Determination of the strain along [0001] under uniaxial stress at which HfTiNbN3 (P-3m1) attains a specified volume per atom

The strain along [0001] under uniaxial stress at which the volume per atom of HfTiNbN3 (P-3m1) reaches 10.723 Å³, within 0.010 Å³, is sought. It is determined by calculations with r2SCAN in VASP 6.6.1. No settings other than -3, -1.5, 0, +1.5 and +3 % are available for runs.

The search is begun at 0 %, where 10.619 Å³ is found. So far the value is too low. It is known that stretching a crystal usually gives it more volume, and the search is therefore moved to +1.5 %, where 10.669 Å³ results. A linear estimate from the last two results places the target near +3.1 %. The closest setting available is +3 %, which yields 10.719 Å³. With this result inside the tolerance, the search is complete after three runs.